The aim is to find the biaxial strain in the (0001) plane at which the volume per atom of NbWSiC (R3m) reaches 14.042 Å³, within 0.020 Å³. This is determined by calculations with PBE in CP2K. Calculations are available only at the following settings: 0, +1.2, +2.4 and +3.6 %.

The first run, at 0 %, gives 13.688 Å³. It is known that stretching a crystal usually gives it more volume. As the value was too low, the search moved to +1.2 %, and the result was 13.805 Å³. From a straight line through the two latest runs, the target lies at about +3.6 %. The nearest setting available is +3.6 %. It gives 14.051 Å³. This lies within the tolerance of the target value, and the search ends here.